### Biaxial strain in the (001) plane and the minimum direct gap of Na2TaNbO6 (P4/mmm)

The aim was to find the biaxial strain in the (001) plane at which the minimum direct gap of Na2TaNbO6 (P4/mmm) reached 2.131 eV, within 0.010 eV. Each run was a PBEsol calculation in GPAW. Only -4.5, -3, -1.5 and 0 % were available as settings for the runs.

The starting point was -1.5 %, where the value came out as 2.059 eV. The value fell short of the target, and one run alone gave no direction. A run at -3 % followed and gave 2.126 eV. That value was close enough to 2.131 eV, and the search stopped there, having taken two runs.